We searched 12 crystals of space group C2/c for one with a minimum direct gap of 2.27 eV, within 0.10 eV. Each candidate was calculated in turn with PBE in CP2K. Structural relaxation had been done with PBEsol before these calculations.

The mean atomic mass of each candidate is known and given in the table.

```
candidate  mean atomic mass (u)
LaTaO4                     64.0
Zn2Te3O8                   49.4
Ag2GeO2                    64.1
Y2GeO5                     41.3
SrSe2C2N2                  42.5
YTaO4                      55.6
SrTe2C2N2                  56.4
ScTaO4                     48.3
CsReN2F2                   64.2
Pb2TeSe5                  117.1
CsSbO2                     71.7
ZnCdSi2O6                  33.0
```

The choice of candidates followed a trend from earlier results for crystals of space group C2/c. In these, the minimum direct gap mostly falls as the mean atomic mass rises.

Ag2GeO2 was calculated first. It gives 1.43 eV.

The value is too low. The next candidate, Zn2Te3O8, has a lower mean atomic mass of 49.4 u and gives 3.25 eV.

A linear estimate places the target near a mean atomic mass of 57.3 u. The closest remaining candidate is SrTe2C2N2, with 56.4 u, which gives 2.28 eV.

This is the crystal that was sought.